The task is to find the biaxial strain in the (001) plane that gives SrCaHfAlO6 (F-43m) a density of 5.980 g/cm³ within 0.020 g/cm³. Each run is a PBE calculation in VASP 6.6.1. Runs are restricted to the following settings: -4.5, -3, -1.5 and 0 %.

The first run is at 0 % and gives 5.764 g/cm³.

So far the value is too low. The next setting follows from the fact that stretching a crystal usually lowers its density, which points to -3 %. Its result is 5.992 g/cm³. That result is within the tolerance of the target, which ends the search.